A scan over the biaxial strain in the (0001) plane to reach a wanted density of states near the Fermi level for Si3Ge2C (P3m1)

Our aim is a density of states near the Fermi level of 0.21 states/eV per atom for Si3Ge2C (P3m1), within 0.01 states/eV per atom. The setting to vary is the biaxial strain in the (0001) plane, and each run is a PW91 calculation in PySCF 2.15.1. Before these calculations, all structures had been relaxed with PBEsol. Runs can be done at -4.5, -3, -1.5 and 0 %, but not at any setting in between or beyond.

Our starting point is 0 %, which gives 0.12 states/eV per atom. Starting at one end of the range gave a value below what we want. From here the search can only go one way, so we try -3 %. The result is 0.20 states/eV per atom. That falls close enough to 0.21 states/eV per atom, and the search is done.